## LiHgB2C2 (P-3m1): lattice parameter c against pressure

Calculations with PBE+D4 in VASP are used to find a suitable pressure for LiHgB2C2 (P-3m1). The target is a lattice parameter c of 8.840 Å. The tolerance is 0.030 Å. Only the settings 0, 2, 4, 6 and 8 GPa are available for runs.

The first run is at 0 GPa. It gives 9.414 Å.
The value so far is too high. Since pressure usually shortens the lattice parameters, the next setting is taken from the side this points to. That setting is 4 GPa. It gives 9.090 Å.
A linear estimate from the last two runs puts the target near 7.1 GPa. The closest setting that can be used is 8 GPa. It gives 8.831 Å.
The result matches the target of 8.840 Å within the tolerance. No further runs are needed.